Selection among crystals of space group Imm2 by maximum zone-centre phonon frequency without LO shift

The task is to find, among 9 crystals of space group Imm2, one with a maximum zone-centre phonon frequency without LO shift within 20 cm⁻¹ of 247 cm⁻¹. Each candidate requires a separate SevenNet-l3i5 calculation in SevenNet 0.13.0. Known volume per atom of the candidates (earlier calculations):

| candidate | volume per atom (Å³) |
|---|---|
| Pd3Rh5W | 14.824 |
| In5Ni6Pd | 17.049 |
| TiTaWC3 | 10.689 |
| TiMoP2 | 14.864 |
| SrCaRu2O6 | 12.232 |
| YScAl2O6 | 10.119 |
| SrCaNb2O6 | 13.193 |
| ZrHfVN3 | 11.044 |
| Al5Sb2As2P | 25.610 |

For crystals of space group Imm2, earlier results indicate that the maximum zone-centre phonon frequency without LO shift is mostly lower where the volume per atom is larger. The search uses this as a guide.

1. The first run, on TiMoP2, yields 375 cm⁻¹.
2. Since the value lies above the target, In5Ni6Pd is chosen for its larger volume per atom of 17.049 Å³. It yields 252 cm⁻¹.

With this result the crystal matches the target of 247 cm⁻¹ within the tolerance, and the search stops.